### Screening crystals of space group P3m1 for a given elastic constant C11

The aim is to find, among 17 crystals of space group P3m1, one whose elastic constant C11 equals 93 GPa within 10 GPa. Candidates are calculated one at a time with PET-OMat-S, using UPET.

Values of mean nearest-neighbour distance for all candidates, known from earlier calculations, are collected in the table below.

| candidate | mean nearest-neighbour distance (Å) |
|---|---|
| TiTaNb2C2 | 2.18 |
| InCo2Cu | 2.54 |
| TiNbC | 2.15 |
| TiAl2W3C2 | 2.29 |
| Cd4Te2SeS | 2.71 |
| Co2AgRh | 2.52 |
| InAlSb2 | 2.75 |
| BaSiBH | 1.80 |
| Be3HgSeS3 | 2.19 |
| Zr2NbMo3N6 | 2.18 |
| InAgSe2 | 2.62 |
| CdAg2Au | 2.93 |
| Ag2AuSb | 2.94 |
| Al4Ni2Ru2Mo | 2.42 |
| RuWN2 | 2.00 |
| Ni2AgRh | 2.54 |
| Al6Ni2CuPt | 2.43 |

The choice of candidates follows a trend from earlier results for crystals of space group P3m1: a larger mean nearest-neighbour distance mostly comes with a lower elastic constant C11. As the first candidate, Zr2NbMo3N6 has an elastic constant C11 of 338 GPa. To lower the result, we select CdAg2Au, with a larger mean nearest-neighbour distance of 2.93 Å. Its value is 107 GPa. Being above the target, the result calls for a larger mean nearest-neighbour distance. The next candidate, Ag2AuSb at 2.94 Å, gives 88 GPa. This crystal is therefore the one sought, found after three runs.